**Memo: which of the crystals of space group P6/mmm that contain nitrogen meets the wanted density**

This memo covers a search through 11 crystals of space group P6/mmm that contain nitrogen for a density of 11.5 g/cm³, with a tolerance of 0.1 g/cm³. I run PBE calculations in the unnamed plane-wave code on one candidate at a time. The mean atomic mass of each candidate is known in advance, as listed here.

| candidate | mean atomic mass (u) |
|---|---|
| Zn2GeN3 | 40.9 |
| Ta2N | 125.3 |
| Zn2SnN3 | 48.6 |
| ScAl2N3 | 23.5 |
| Al3BN2 | 20.0 |
| NbMnN2 | 44.0 |
| Zn2SiN | 43.2 |
| Zn2SiN3 | 33.5 |
| Mg5ZrN2 | 30.1 |
| Y3N2 | 58.9 |
| MgSi4N | 25.1 |

Among crystals of space group P6/mmm that contain nitrogen, a higher mean atomic mass has mostly gone with a higher density in earlier results, so I chose the next candidate on that basis.

The first candidate is Zn2GeN3, with a density of 3.5 g/cm³. Below the target, so next comes Ta2N, whose mean atomic mass is higher at 125.3 u. It gives 11.5 g/cm³. This is the crystal I was looking for, so the search ends here.